At which biaxial strain in the (0001) plane the volume per atom of YMoSe3 (P3m1) comes to 26.31 Å³, within 0.05 Å³, is settled here by calculations with PBE+D3(BJ) in VASP. Only the settings 0, +1.2, +2.4 and +3.6 % were available for the runs.

First, 0 % is tried, giving 25.68 Å³.
It is known that stretching a crystal usually gives it more volume. With the present value too low, the next run therefore uses +2.4 %, which yields 26.31 Å³.
This is within the tolerance, so the search ends here.